We search 14 crystals with the Heusler structure for a maximum atomic spin moment of 0.747 μB, within 0.090 μB. One candidate is calculated at a time, with LDA in FLEUR. The structures used here come from an earlier relaxation with PBEsol.

Earlier calculations provide the density of states near the Fermi level for all candidates, as listed here.

<table>
<tr><th>candidate</th><th>DOS within 0.2 eV of the Fermi level (states/eV per atom)</th></tr>
<tr><td>CrAlCo2</td><td>1.1</td></tr>
<tr><td>CrCo2Si</td><td>0.7</td></tr>
<tr><td>MnNi2Si</td><td>0.7</td></tr>
<tr><td>MnAg2Si</td><td>0.4</td></tr>
<tr><td>MnPt2Sb</td><td>0.6</td></tr>
<tr><td>MnRh2Sn</td><td>0.6</td></tr>
<tr><td>MnCo2Pb</td><td>0.4</td></tr>
<tr><td>MnGaCo2</td><td>0.5</td></tr>
<tr><td>MnNi2Sb</td><td>0.6</td></tr>
<tr><td>MnNi2Sn</td><td>0.7</td></tr>
<tr><td>VFeRu2</td><td>1.1</td></tr>
<tr><td>MnRh2Si</td><td>0.6</td></tr>
<tr><td>MnPd2Sb</td><td>0.5</td></tr>
<tr><td>LaCeMg2</td><td>3.4</td></tr>
</table>

Among crystals with the Heusler structure, a higher density of states near the Fermi level mostly goes with a smaller maximum atomic spin moment. Earlier results show this, and the search uses it.

Candidate 1 is MnRh2Si, with a result of 3.419 μB. Above the target, so we move to a higher density of states near the Fermi level. LaCeMg2 has 3.4 states/eV per atom and gives 0.771 μB. This is the crystal the search looked for.